Using MACE-MPA-0 in MACE, candidates from 12 crystals of space group P4/mmm that contain phosphorus are calculated one after the other until one has a shear modulus within 2.00 GPa of 64.24 GPa. The table below collects the mean nearest-neighbour distance of each candidate, known from previous calculations.

```
candidate   mean nearest-neighbour distance (Å)
GaRh5P                                    2.484
Sc2PI3                                    2.837
ZrZn4Sb2P2                                2.546
NbP4                                      2.283
ZrZn4As2P2                                2.492
ZrZn4Bi2P2                                2.572
SrCo2AsP                                  2.439
Zr2Ta2PC2N                                2.254
YPbPS                                     2.875
Y2PBr3                                    2.817
BaTaPO2                                   2.359
Sc2PN                                     2.482
```

Previous data on crystals of space group P4/mmm that contain phosphorus link a larger mean nearest-neighbour distance to a lower shear modulus in most cases, and that steers which candidate comes next.

A first calculation on Sc2PI3 returns 24.68 GPa. Too low. Next is ZrZn4Bi2P2, which has a smaller mean nearest-neighbour distance (2.572 Å), giving 21.03 GPa. The result for ZrZn4Bi2P2 moved away from the target, against the rule of thumb, so mean nearest-neighbour distance is not all that counts. The search goes on. With the value too low, NbP4 comes next for its smaller mean nearest-neighbour distance of 2.283 Å, and it gives 64.97 GPa. That matches the target within tolerance, and the search ends with this crystal.